Calculations with LDA in CP2K are used to find out at which pressure the lattice parameter a of CaClF (P4/nmm) equals 3.7806 Å, within 0.0040 Å. Only the following settings are available for runs: 0, 2, 4 and 6 GPa.

Starting at 0 GPa, we find 3.8146 Å.

At this stage the value is too high. Physics helps with the next step: pressure usually shortens the lattice parameters. We therefore choose 2 GPa, which gives 3.7830 Å.

Since this is within the tolerance, the search is finished after two runs.